TiS2 (P-3m1): solving for the biaxial strain in the (0001) plane at a wanted Fermi velocity

Question: at what biaxial strain in the (0001) plane does the Fermi velocity of TiS2 (P-3m1) reach 3.31 ×10⁵ m/s, within 0.04 ×10⁵ m/s? I answered this with LDA calculations in ABINIT. The structures had been relaxed with PBE+D3(BJ) beforehand. The setting can only take the values 0, +1, +2 and +3 %.

I began at 0 % and got 3.56 ×10⁵ m/s.
Too high at the extreme setting means the remaining settings are all on one side. The next run uses +2 % and returns 3.08 ×10⁵ m/s.
A straight-line estimate through the last two runs gives about +1.0 %. Running the nearest setting, +1 %, yields 3.31 ×10⁵ m/s.
The target was 3.31 ×10⁵ m/s, and this result is within the tolerance, which ends the search.